## Finding a crystal with a wanted elastic constant C33 among crystals of four elements

The question here is which of 12 crystals of four elements has an elastic constant C33 of 234 GPa, within 20 GPa. The elastic constant C33 is calculated one candidate at a time with SevenNet-l3i5 in SevenNet 0.13.0.

For each candidate, the mean nearest-neighbour distance has been calculated before, and the values are given in the table below.

```
candidate           mean nearest-neighbour distance (Å)
Mg4Hg2TeSe5 (P3m1)                               2.6525
LaTaSe2O2 (R-3m)                                 2.5066
Mn3Ni3AsP2 (P-6)                                 2.2920
Ba2SrSn3O9 (P-3m1)                               2.2485
In6SbAs2P3 (P-4m2)                               2.6394
Li4Mg2GaAu (R3m)                                 2.7962
Hf2TiCN2 (P3m1)                                  2.2187
NbAlWC (P-6m2)                                   2.3232
TaNbVC3 (P3m1)                                   2.1788
NbAlPb2O6 (P4/mmm)                               2.1123
ZrTaNb2N4 (P3m1)                                 2.2236
AlGa4As4N (I-4m2)                                2.3556
```

Among crystals of four elements, the elastic constant C33 has mostly been found to decrease as the mean nearest-neighbour distance becomes larger in earlier results, so this helped decide which candidate to try next.

The first candidate is Ba2SrSn3O9, and its elastic constant C33 comes out as 255 GPa. The result lies above the target, so Mn3Ni3AsP2 is tried next, as its mean nearest-neighbour distance is larger (2.2920 Å). It gives 220 GPa. With this value inside the tolerance, this crystal is the one that was looked for.